Finding the biaxial strain in the (100) plane that gives Ba2HfS4 (I4/mmm) a desired minimum direct gap

Suppose we need the minimum direct gap of Ba2HfS4 (I4/mmm) to be 1.07 eV, within 0.01 eV. Calculations with PBE in CP2K 2026.2 tell us which biaxial strain in the (100) plane achieves this. Calculations are available only at the following settings: -1.5, -0.75, 0, +0.75 and +1.5 %.

The first run, at +1.5 %, gives 1.10 eV.
Starting at the limit of the range, the first run gave too high a value. The remaining settings all lie on one side of it. Of these, +0.75 % comes next. Its run gives 1.09 eV.
Drawing a straight line through the two most recent results, the target lies at roughly -0.75 %. At the nearest setting, -0.75 %, the result is 1.04 eV.
From a linear estimate based on the last two runs, the target should be reached near +0.15 %. The closest setting we can use is 0 %, and it yields 1.07 eV.
This is within the tolerance, so the search ends here after four runs.